## Which value of the pressure brings AlB5N6 (Amm2) to the wanted band gap

My goal was a band gap of 2.74 eV for AlB5N6 (Amm2), within 0.03 eV, by adjusting the pressure. I did the calculations in VASP at the LAK level. Before these calculations I had relaxed the crystal structures with rev-vdW-DF2. Of all the settings, only 0, 1.5, 3, 4.5 and 6 GPa are open to me for runs.

My first run, at 0 GPa, gave 2.99 eV. The value from my first run was too high, and that run had used the last setting available in that direction. That left one side only, so I tried 1.5 GPa and got 2.81 eV.

That moved toward the target, though not enough. I continued to 3 GPa and got 2.66 eV. I could not find a setting within the tolerance. The target, 2.74 eV, lies between what I got for 1.5 GPa and for 3 GPa, which are next to each other in the list. 1.5 GPa is closer, with 2.81 eV, and linear interpolation suggests the target would be reached near 2.2 GPa.

I have put all of these runs in a table below, in the order they were done.

```
pressure (GPa)  band gap (eV)
0                        2.99
1.5                      2.81
3                        2.66
```